Matching a chosen volume per atom within crystals of three elements

This search goes through 14 crystals of three elements one at a time, calculating the volume per atom with r2SCAN in VASP, until one reaches 21.463 Å³ within 0.600 Å³. Known values of mean atomic mass for all candidates:

| candidate | structure | mean atomic mass (u) |
|---|---|---|
| InAuSn | half-Heusler | 143.5 |
| FeSiAs | half-Heusler | 53.0 |
| V3MoO8 | Cm | 31.4 |
| LaScGe | I4/mmm | 85.5 |
| Si3Ge11Sn2 | Pm | 70.0 |
| Nb3MoN4 | Pmm2 | 53.8 |
| KBiO3 | cubic perovskite | 59.2 |
| V10Si3Pb3 | P-62m | 76.0 |
| AlCo3C | Pm-3m | 43.2 |
| VMoO5 | I4mm | 32.4 |
| TiSi4C5 | I-4m2 | 22.0 |
| GaInAs2 | P-4m2 | 83.6 |
| In3Te2S | P-3m1 | 105.3 |
| TiCu2Mo | P4mm | 67.7 |

For crystals of three elements, earlier data show a larger volume per atom mostly accompanying a higher mean atomic mass. That trend informs which candidate comes next.

We begin with AlCo3C. Its volume per atom is calculated as 10.039 Å³. That is too low, so a crystal with a higher mean atomic mass is next: In3Te2S, whose mean atomic mass is 105.3 u. It gives 27.614 Å³. On a straight line through the last two results, the target would lie at a mean atomic mass of roughly 83.6 u. Among the remaining candidates GaInAs2 comes closest, with 83.6 u. It gives 25.536 Å³. That is too high, so a crystal with a lower mean atomic mass is next: TiCu2Mo, whose mean atomic mass is 67.7 u. It gives 13.932 Å³. By a linear estimate the target sits at a mean atomic mass of about 78.0 u, so the next candidate is V10Si3Pb3, with 76.0 u, the nearest of those left. Result: 15.526 Å³. Left the search there after five runs. On present results and the search rule, the wanted mean atomic mass lies between 76.0 u and 83.6 u, but no candidate left untried comes within those bounds. The nearest miss was GaInAs2 at 25.536 Å³.